Using PET-OMAD-S in UPET 0.3.1, we determined the share of Si replaced by Sn required for the elastic constant C44 of Si3Ge3N8 (R-3m) to equal 131.4 GPa within 10.0 GPa. Runs are available at 0, 33.3, 66.7 and 100 % and at no other settings.

The search started at 66.7 %, where the value obtained was 114.2 GPa. The value is too low, and one point alone does not indicate the direction of the trend. A second run at 100 % gave 112.6 GPa. The value departed further from the target, so the search was reversed and a calculation at 33.3 % gave 161.9 GPa. Although the target of 131.4 GPa is bracketed by the results for 33.3 % and 66.7 %, two neighbouring settings, neither lies within the tolerance, so the search stops without a match. The closest result is 114.2 GPa, obtained with 66.7 %. Interpolating linearly, the target would be reached at roughly 55 %.

All of the runs discussed so far are collected in the following table, in the sequence in which they were performed.

```
share replaced (%)  C44 (GPa)
66.7                    114.2
100                     112.6
33.3                    161.9
```